The aim is to find which of 9 crystals that contain sodium has a maximum zone-centre phonon frequency without LO shift of 827 cm⁻¹, within 20 cm⁻¹. The maximum zone-centre phonon frequency without LO shift is calculated for one candidate at a time with CHGNet 0.3.0 in the chgnet package. Earlier calculations give the bulk modulus for every candidate, as shown in the following table.

```
candidate,structure,bulk modulus (GPa)
Na2TaOsO6,R-3,116.05
NaH,rock salt,32.64
NaLuCo4O8,F-43m,123.10
Na2CoSnO4,C2/m,73.76
NaLaTaAlO6,F-43m,172.87
Na2VOsO6,R-3,122.79
Na2MnFeF6,C2/m,44.14
Na2FeCoF6,C2/m,41.04
NaHf2FeO6,Amm2,132.92
```

Earlier results for crystals that contain sodium show that those with a higher bulk modulus mostly have a higher maximum zone-centre phonon frequency without LO shift. This guides the choice of the next candidate.

The first candidate is NaH, with a maximum zone-centre phonon frequency without LO shift of 335 cm⁻¹.

To bring the value up, NaHf2FeO6 is calculated next, with a higher bulk modulus of 132.92 GPa. It yields 831 cm⁻¹.

This crystal is the one that was looked for, and the search ends here.